Target: a surface energy of 1.167 J/m², within 0.010 J/m². Candidates: 8 films with (10-10) faces that contain silver. Method: EAM in LAMMPS, one candidate per run. For each candidate, the mean nearest-neighbour distance from earlier calculations is as follows:

| candidate | crystal structure | film | mean nearest-neighbour distance (Å) |
|---|---|---|---|
| NiCu2Ag(10-10) | P-3m1 | 9.2 Å | 2.5355 |
| Ag2Au7(10-10) | P-31m | 8.6 Å | 2.7483 |
| Ag2Pd7(10-10) | P-31m | 8.3 Å | 2.6875 |
| CoAg(10-10) | R-3m | 3.9 Å | 2.5389 |
| Ag(10-10) | hcp | 7.5 Å | 2.8509 |
| AlAg(10-10) | R-3m | 5.9 Å | 2.7729 |
| AgAu(10-10) | R-3m | 5.9 Å | 2.7542 |
| Cu2Ag(10-10) | P-3m1 | 7.0 Å | 2.5431 |

For films with (10-10) faces that contain silver, earlier results show mean nearest-neighbour distance and surface energy mostly moving in opposite directions. A larger mean nearest-neighbour distance therefore points to a lower surface energy. The first run, on Ag2Au7(10-10), yields 1.066 J/m². Since the result lies below the target, Cu2Ag(10-10) comes next, with a smaller mean nearest-neighbour distance of 2.5431 Å. Its value is 1.142 J/m². A smaller mean nearest-neighbour distance should raise the result, so NiCu2Ag(10-10) (2.5355 Å) follows and gives 1.168 J/m². With this result, the crystal sought is found after three runs.